### How we picked a crystal by its band gap from crystals that contain titanium

We had 9 crystals that contain titanium and wanted one with a band gap of 0.85 eV, give or take 0.10 eV. Each candidate took its own G0W0@PBE calculation in ABINIT, one after the other. Before any of this, the crystal structures had been relaxed with PBE+D3(BJ). For every candidate the mean atomic mass was on hand from the start, listed in the table below.

| candidate | mean atomic mass (u) |
|---|---|
| TiHgCl2O2 (Pmm2) | 58.56 |
| CaTiCl2O2 (Pmm2) | 31.81 |
| Ti2BrN2Cl (Pmm2) | 39.85 |
| Ti2BrN2F (Pmm2) | 37.11 |
| TiZnCl2O2 (Pmm2) | 36.02 |
| TiAsCl (P3m1) | 52.75 |
| TiSnS4 (P3m1) | 49.14 |
| TiSnS4 (P-3m1) | 49.14 |
| TiCdCl2O2 (Pmm2) | 43.86 |

Among crystals that contain titanium, earlier results showed a higher mean atomic mass mostly going with a smaller band gap, and that guided which candidate we picked.

The first candidate was TiSnS4 (P3m1), and its band gap came out as 1.29 eV. That was too high, so the next crystal had a higher mean atomic mass. It was TiAsCl, with 52.75 u, and it gave 0.81 eV. So this was the crystal we had been looking for.